For InCuGeSe4 (I-4), we searched for the biaxial strain in the (001) plane that brings the strain normal to the plane to -2.485 %, allowing a deviation of 0.200 %, using r2SCAN as implemented in VASP. Runs are available at -2, -1, +1 and +2 % and at no other settings.

A first run at -1 % returns 1.099 %. The value so far is too high. Since a crystal that is stretched in a plane usually gets thinner across it, the next run moved to +2 %, which gave -2.413 %. This meets the target: at +2 %, the result is -2.413 %, after two runs in total.